# Which of the crystals that contain zinc has the wanted band gap

The goal is to find which of 9 crystals that contain zinc has a band gap of 3.8 eV, within 0.1 eV. The band gap is calculated with HSE06 in VASP, one candidate at a time. The mean atomic mass is already known for every candidate. It is listed in the table below.

| candidate | mean atomic mass (u) |
|---|---|
| ZnCdSn2Sb4 (I-4) | 112.78 |
| MgZnSe2 (Pmc2_1) | 61.91 |
| ZnGeO3 (Pnma) | 37.20 |
| Zn2SiO4 (I-42d) | 31.83 |
| ZnAgPO4 (I-4) | 38.32 |
| Zn2SiO4 (Cmmm) | 31.83 |
| ZnO (rock salt) | 40.69 |
| ZnSe (zinc blende) | 72.18 |
| ZnGeSb2 (I-42d) | 95.38 |

Among crystals that contain zinc, a higher mean atomic mass mostly goes with a smaller band gap. This is known from earlier results. It helps us choose the next candidate. The first crystal to be calculated is ZnO. It gives 2.7 eV. The last result is below the target. So I looked for a lower mean atomic mass. Zn2SiO4 (Cmmm) has a mean atomic mass of 31.83 u and gives 3.8 eV. This crystal meets the target. No further candidates need to be checked.